## Matching a required Fermi velocity within a set of crystals that contain sulfur

Aim: among 10 crystals that contain sulfur, find one with a Fermi velocity of 3.9 ×10⁵ m/s (tolerance 0.1 ×10⁵ m/s). Each candidate is calculated in turn with BLYP, using Quantum ESPRESSO 7.5. Geometries: taken from a prior relaxation with PBEsol. The table gives the mean atomic mass of every candidate, already known before the search.

| candidate | structure | mean atomic mass (u) |
|---|---|---|
| TiS | WC type | 39.96 |
| TiS | NiAs type | 39.96 |
| MnBiSeS | P3m1 | 93.74 |
| MnCrSeS | P3m1 | 54.49 |
| MnWSeS | P3m1 | 87.45 |
| CuS | P4_2/mmc | 47.80 |
| LuS | NiAs type | 103.52 |
| MnMoSeS | P3m1 | 65.48 |
| TiS | wurtzite | 39.96 |
| CdSiCS | P3m1 | 46.14 |

Past results for crystals that contain sulfur: where the mean atomic mass is higher, the Fermi velocity is mostly higher too. Choosing candidates on that basis.

Run 1: MnMoSeS, with a Fermi velocity of 3.4 ×10⁵ m/s.

Going to a higher mean atomic mass because the value is too low: MnWSeS, mean atomic mass 87.45 u, result 3.6 ×10⁵ m/s.

The value is too low, so the next pick has a higher mean atomic mass. MnBiSeS, with 93.74 u, gives 3.9 ×10⁵ m/s.

This crystal meets the target of 3.9 ×10⁵ m/s. Search ended after three runs.